This search asks at which biaxial strain in the (0001) plane MnFeBi2O6 (R3) reaches a density of 8.82 g/cm³, within 0.01 g/cm³. VASP with PBEsol supplies the values. The available runs use -1, 0, +1 and +2 %, and nothing lies in between.

At 0 %, the first calculation yields 8.88 g/cm³. The current result is too high. Since stretching a crystal usually lowers its density, the next run moves to +2 %, which gives 8.76 g/cm³.

A linear estimate from the last two runs puts the target near +1.0 %. We run the nearest available setting, +1 %, and obtain 8.82 g/cm³. The search ends here, since the result matches 8.82 g/cm³ within the tolerance.